### Locating a specified longitudinal speed of sound among crystals that contain nitrogen

This memo records a search among 12 crystals that contain nitrogen for a longitudinal speed of sound of 5.924 km/s within 0.100 km/s, calculating one candidate at a time with PET-OMat-S in UPET.

The candidates and their known mean atomic mass values are as follows.

| candidate | structure | mean atomic mass (u) |
|---|---|---|
| ZrAlN2 | P-3m1 | 37 |
| Ga6PN5 | P31m | 43 |
| SiGeSnN4 | P2_1/m | 39 |
| TiTa4N5 | P-6m2 | 84 |
| AlGaIn2N4 | P-42m | 48 |
| V5W2N7 | P-6m2 | 51 |
| Mg4SiGe3N8 | P1 | 28 |
| TaNbN2 | Cmc2_1 | 75 |
| NbVCN | P3m1 | 42 |
| W3MoN4 | P3m1 | 88 |
| ZrHf4CN4 | R3m | 87 |
| Hf3CN2 | C2/m | 96 |

Earlier results for crystals that contain nitrogen show that a higher mean atomic mass mostly goes with a lower longitudinal speed of sound. This guides the choice among crystals that contain nitrogen.

The search starts with TiTa4N5, which gives 6.776 km/s. Since the value exceeds the target, Hf3CN2 is chosen next for its higher mean atomic mass of 96 u. Result: 5.882 km/s. This is the crystal sought, and the search ends.